Which of 11 crystals that contain niobium has a density of states near the Fermi level of 0.664 states/eV per atom, within 0.030 states/eV per atom? Candidates are run in turn with PBEsol in the unnamed plane-wave code.

The candidates and their mean nearest-neighbour distances, as obtained in earlier calculations, are listed here.

| candidate | structure | mean nearest-neighbour distance (Å) |
|---|---|---|
| Nb2CoRu | P4/mmm | 2.6632 |
| TiNbB | P3m1 | 2.2161 |
| Sr2ZrNbO6 | I4/m | 2.1416 |
| Hf2Nb2CN3 | P4mm | 2.1887 |
| NbVB | P3m1 | 2.1460 |
| Nb3Os | Pm-3n | 2.6309 |
| Ti3NbSi3Ge | Pm | 2.5771 |
| Nb3AlRu2 | P4/mmm | 2.7306 |
| Nb2AlN | R-3m | 2.3465 |
| ErNb | WC type | 3.0849 |
| Nb3Ni3Si2GeSn | Pm | 2.3824 |

Guiding rule, from earlier results for crystals that contain niobium: the mean nearest-neighbour distance and the density of states near the Fermi level mostly rise together, so a larger mean nearest-neighbour distance points to a higher density of states near the Fermi level. The first candidate is Nb2CoRu. Its density of states near the Fermi level comes out as 1.094 states/eV per atom. Above target. The next candidate, Ti3NbSi3Ge, has a smaller mean nearest-neighbour distance of 2.5771 Å and returns 0.585 states/eV per atom. A straight line through the two latest points meets the target near a mean nearest-neighbour distance of 2.5905 Å, so Nb3Os (2.6309 Å) is chosen. Result: 0.658 states/eV per atom. This crystal meets the target, and no further candidates need to be checked.